Let's find, for Si5SnC6 (R3), the biaxial strain in the (0001) plane at which the minimum direct gap is 2.630 eV, allowing 0.020 eV either way. The calculations are done with PBEsol in ABINIT. Our options for the calculation are -1.6, -0.8, 0, +0.8 and +1.6 %. Any answer has to be one of these.

Starting with 0 %, the result is 2.509 eV. Since the value is below the target and one run doesn't show the direction, we add a second run at +1.6 %, which gives 2.723 eV. A straight line through the last two runs hits the target at about +0.90 %. The nearest available setting is +0.8 %, and there we get 2.619 eV. So we are within the tolerance of the target and can stop here.